This brief searches 9 crystals of three elements for a refractive index of 1.69 within 0.06. Candidates are calculated one by one with PBE+D3(BJ) in VASP 6.6.1. Earlier calculations give the following minimum direct gap for each candidate.

```
candidate,structure,minimum direct gap (eV)
CaSnO2,P4mm,1.75
AlOF,Pmmn,5.59
LiIO4,I4_1/a,1.67
GeSiC2,P-6m2,1.53
RbCdF3,cubic perovskite,4.51
Li2ICl,P4mm,4.74
W3MoS8,R3m,1.65
MgCdCl4,C2/m,4.07
CdHgBr4,P-4m2,1.70
```

The choice is guided by earlier results for crystals of three elements: where the minimum direct gap is larger, the refractive index is mostly lower. The search starts with RbCdF3, which gives 1.55. As the value is below the target, CaSnO2 is chosen next for its smaller minimum direct gap of 1.75 eV. It yields 2.39. By a linear estimate, the target corresponds to a minimum direct gap of about 4.05 eV. Of the remaining candidates, MgCdCl4 is closest at 4.07 eV. Its result is 1.78. Search closed without a match. On the results so far and the rule guiding the search, the wanted crystal should have a minimum direct gap between 4.07 eV and 4.51 eV, but none of the untried candidates falls within that range. The nearest result was that of MgCdCl4, at 1.78.